This section follows a search for the pressure at which the volume per atom of Ga2SbAs (P-4m2) equals 21.2 Å³ within 0.1 Å³, using PBE in VASP 6.6.1. We cannot choose the setting freely, because runs are possible only at 0, 1, 2 and 3 GPa.

At 0 GPa, the starting point, the result is 21.9 Å³. Our current result is too high. We know from physics that pressure lowers the volume per atom. This points to 2 GPa as the next setting, and the calculation gives 21.2 Å³. Since this lies within the tolerance, no further runs are needed. In total the search took two runs.